# Finding a crystal with a target mean nearest-neighbour distance among crystals of three elements

Among 13 crystals of three elements, we look for a mean nearest-neighbour distance of 1.9894 Å within 0.0400 Å, calculating one candidate after another with PBEsol in CP2K. The mean atomic masses of the candidates, known in advance, are:

| candidate | mean atomic mass (u) |
|---|---|
| BaPtS3 (P6_3/mmc) | 86 |
| ScGaO3 (R-3) | 33 |
| LiAl2Rh (Heusler) | 41 |
| SiGe3O8 (C2/m) | 31 |
| Sr2PdSe3 (Immm) | 86 |
| NbW2Si6 (C2/m) | 70 |
| NbFeBi (half-Heusler) | 119 |
| CaCdGe (P-62m) | 75 |
| SrCu7O12 (Im-3) | 36 |
| Si2Sn3C3 (P3m1) | 56 |
| SnPb2Se3 (P-3m1) | 128 |
| AlSbAs2 (Pmn2_1) | 75 |
| ZnGa2O4 (spinel) | 38 |

Candidates are chosen using a trend seen in earlier results for crystals of three elements. Those with a higher mean atomic mass mostly show a larger mean nearest-neighbour distance.

First, SnPb2Se3: the result is 3.0476 Å. Too high. The next choice is LiAl2Rh, whose mean atomic mass of 41 u is lower, and its result is 2.6047 Å. The result exceeds the target. We move to a lower mean atomic mass and take SiGe3O8 (31 u), which yields 1.8403 Å. Linear estimate from the last two results: a mean atomic mass of about 33 u. The nearest remaining candidate, ScGaO3 at 33 u, gives 1.9759 Å. The result is close enough to 1.9894 Å, and this crystal completes the search.